### Crystals that contain boron: selection by minimum direct gap

Target: minimum direct gap of 1.8 eV, tolerance 0.1 eV, among 12 crystals that contain boron. Minimum direct gap is computed per candidate, using r2SCAN+rVV10 in VASP. Before this step, each structure was relaxed with rev-vdW-DF2.

Mean atomic mass is already known for all candidates:

```
candidate,mean atomic mass (u)
Al3B3PN5 (Amm2),17.9
B2SbN3 (C2/m),30.9
BN (zinc blende),12.4
AlBN2 (Pmma),16.5
AlBN2 (Cmm2),16.5
Al3B5N8 (Pm),15.4
AlB2P3 (Cmcm),23.6
ScBN2 (P3m1),20.9
Al3B5N8 (Pmm2),15.4
Sc3AlB2N6 (Amm2),22.3
B2PN (P-6m2),16.7
AlB2N3 (P6_3/mcm),15.1
```

Earlier results on crystals that contain boron show a trend: where mean atomic mass is higher, minimum direct gap is mostly smaller. Candidates are chosen with this in mind. Sc3AlB2N6 is run first and gives 1.0 eV. The result is below target, so Al3B3PN5, with a lower mean atomic mass of 17.9 u, is next. It gives 1.8 eV. This crystal is the one the search was looking for.